Finding the biaxial strain in the (001) plane that gives BaZrTiSnO6 (P4mm) the mean nearest-neighbour distance we want

Here we're looking for the biaxial strain in the (001) plane that gives BaZrTiSnO6 (P4mm) a mean nearest-neighbour distance of 2.0791 Å, within 0.0007 Å. The calculations are done with r2SCAN in VASP. The runs are limited to -2.25, -1.5, -0.75 and 0 %, with nothing in between.

First try: −2.25 %, which gives 2.0640 Å. The value so far is too low, and we know that stretching a crystal usually moves its atoms apart. That points us to −0.75 %, which gives 2.0734 Å.

A linear estimate based on the last two runs says about +0.16 %. The nearest setting we have is 0 %, giving 2.0787 Å. That does it: at 0 % we get 2.0787 Å, which meets the target of 2.0791 Å after three runs.

The table below lists every run described so far, in the order it was made.

| strain (%) | mean nearest-neighbour distance (Å) |
|---|---|
| −2.25 | 2.0640 |
| −0.75 | 2.0734 |
| 0 | 2.0787 |